Crystals that contain silicon: locating a crystal by its longitudinal speed of sound

Question: which of 12 crystals that contain silicon has a longitudinal speed of sound of 7.518 km/s, within 0.200 km/s? Longitudinal speed of sound was calculated one candidate at a time with LDA in SIESTA 5.4.2.

Mean atomic mass is available for all candidates beforehand:

```
candidate    structure  mean atomic mass (u)
Mg4SiGe         P4/mmm                    33
SiGe       zinc blende                    50
CoSi2         fluorite                    38
CoSi2           I4/mmm                    38
SiSn6O8          F-43m                    58
SiSn              P3m1                    73
TiSiO4           F-43m                    23
SrSi2             R-3m                    48
MgSiAs2          I-42d                    51
SiC             P6_3mc                    20
IrSi2         fluorite                    83
SiGe              Pmma                    50
```

For crystals that contain silicon, previous results show a trend: higher mean atomic mass, mostly lower longitudinal speed of sound. The choice of candidates follows it. I started with SiGe (Pmma). Result: 6.296 km/s. Too low. Moving to a lower mean atomic mass, I ran CoSi2 (fluorite) (mean atomic mass 38 u) and got 7.648 km/s. That is close enough to 7.518 km/s to be within the tolerance, so this crystal is the one sought.